Among 11 crystals that contain tin, a crystal with a minimum direct gap of 1.806 eV ± 0.100 eV is sought. Candidates are calculated one after another using PySCF at the PBE level. Prior to these calculations, the structures had been relaxed using PBEsol. The candidates and their previously known mean atomic masses are as follows.

```
candidate           mean atomic mass (u)
Ca2TiSnO6 (Pmm2)                   34.27
CsSnBrCl2 (P4/mmm)                 80.48
Ba2TiSnO6 (P4/mmm)                 53.72
Si2SnC3 (Cmc2_1)                   35.15
SnC (zinc blende)                  65.36
CsRbSnF6 (P3m1)                    50.12
SnO2 (P4_2/nmc)                    50.24
KYSn2O6 (P4/mmm)                   46.14
SrCaTiSnO6 (Pmmm)                  39.03
HfTiSn2O6 (P4/mmm)                 55.98
SnAsO3 (Fm-3m)                     48.33
```

The choice of candidates is guided by earlier results for crystals that contain tin, in which a higher mean atomic mass mostly goes with a smaller minimum direct gap.

The search begins with CsRbSnF6, giving 5.498 eV. To bring the value down, the search moved to a higher mean atomic mass: CsSnBrCl2, with 80.48 u, gave 0.259 eV. As the last result is too low, SnC, with a lower mean atomic mass (65.36 u), was calculated next and gave 1.777 eV. The result lies within the tolerance, and the crystal is taken as the one that was looked for.